Question: which of 13 crystals that contain aluminium has a minimum direct gap of 2.25 eV, within 0.20 eV? Method: MS2 in GPAW 26.7.0, one candidate per run. The geometries used here come from an earlier relaxation with PBEsol. For all candidates, the mean atomic mass is known in advance. It is listed here.

```
candidate                  mean atomic mass (u)
AlInO3 (R3c)                              37.96
Sr2AlSbO6 (Fm-3m)                         42.00
LuAl3O6 (R3)                              35.19
BaAl2Si2O8 (P-3)                          28.88
AlGaO3 (R3c)                              28.94
YScAlN3 (P3m1)                            33.81
AlBSbAs (R3m)                             58.62
Al3SbP2 (P3m1)                            44.11
ScAlGa2O6 (R3)                            30.74
AlBiO3 (cubic perovskite)                 56.79
GaAlSb2 (P3m1)                            85.06
AlInP2 (R3m)                              50.94
Al3SbAs2 (P3m1)                           58.76
```

Earlier results for crystals that contain aluminium show that a higher mean atomic mass mostly goes with a smaller minimum direct gap. This guides the choice of candidates.

LuAl3O6 is calculated first. It gives 5.55 eV. The result is above the target. The next candidate should have a higher mean atomic mass. Al3SbAs2, at 58.76 u, gives 1.33 eV. A linear estimate from the last two results gives a mean atomic mass of about 53.62 u. The closest remaining candidate is AlInP2, at 50.94 u. The result is 2.15 eV. The search ends with this crystal, after three runs. Its result is within the tolerance.